Out of 11 crystals of space group Pm-3m, I looked for one with an elastic constant C11 of 59.4 GPa, within 9.0 GPa. Each candidate was calculated in turn using CHGNet 0.3.0 in the chgnet package. The mean nearest-neighbour distance of each candidate is already known from earlier calculations and is listed in the table below.

| candidate | mean nearest-neighbour distance (Å) |
|---|---|
| Ba3PbO | 3.01 |
| Mg3ZnO4 | 2.14 |
| Sr3BiP | 3.12 |
| HfRh3B | 2.23 |
| Mg3CuO4 | 2.12 |
| Ca3PbO | 2.65 |
| Te | 3.19 |
| Se | 2.79 |
| S | 2.56 |
| CeRh3B | 2.30 |
| Sr3PbO | 2.83 |

For crystals of space group Pm-3m, earlier results suggest that a larger mean nearest-neighbour distance usually goes with a lower elastic constant C11. This trend helped to decide which candidate to try next.

The first candidate is Sr3PbO, and its elastic constant C11 comes out as 77.0 GPa. Since the result is too high, I moved to Ba3PbO, whose mean nearest-neighbour distance is larger at 3.01 Å, and this gives 50.8 GPa. Since this is within the tolerance, the search ended here with the crystal that was being looked for, having needed two runs.